Identification of a crystal with a specified electron affinity among films with (11-20) faces

Calculations with PBEsol in GPAW 26.7.0 were run one candidate at a time to find which of 13 films with (11-20) faces gives an electron affinity of 1.01 eV within 0.05 eV. From earlier calculations, the band gap was available for every candidate:

| candidate | crystal structure | film | band gap (eV) |
|---|---|---|---|
| Ge3Sn(11-20) | P3m1 | 6.2 Å, H-capped | 1.730 |
| Ga2InSb3(11-20) | P3m1 | 8.8 Å | 0.600 |
| Hg2PBr(11-20) | R3m | 6.4 Å | 1.683 |
| GeTe(11-20) | R3m | 12.5 Å | 0.538 |
| Al3Sb2As(11-20) | P3m1 | 4.2 Å | 1.531 |
| AlInP2(11-20) | P3m1 | 6.0 Å | 1.098 |
| CaLi4MgSi2(11-20) | R3m | 9.0 Å | 0.184 |
| Si(11-20) | P6_3/mmc | 7.7 Å, H-capped | 1.591 |
| InAgSeS(11-20) | R3m | 3.8 Å | 2.535 |
| Ga2AsP(11-20) | R3m | 4.0 Å | 0.635 |
| Zn2AsI(11-20) | P3m1 | 8.3 Å | 1.579 |
| GeSn(11-20) | wurtzite | 6.5 Å, H-capped | 1.694 |
| Ba2CaF6(11-20) | P-3m1 | 4.2 Å | 5.827 |

The candidates were ordered using a trend found in earlier results for films with (11-20) faces: those with a larger band gap mostly had a smaller electron affinity.

Run one was done for Si(11-20) and gave 3.30 eV. To bring the value down, a larger band gap was needed. Ba2CaF6(11-20), at 5.827 eV, was calculated and returned 1.02 eV. This crystal satisfied the criterion, and the search was closed.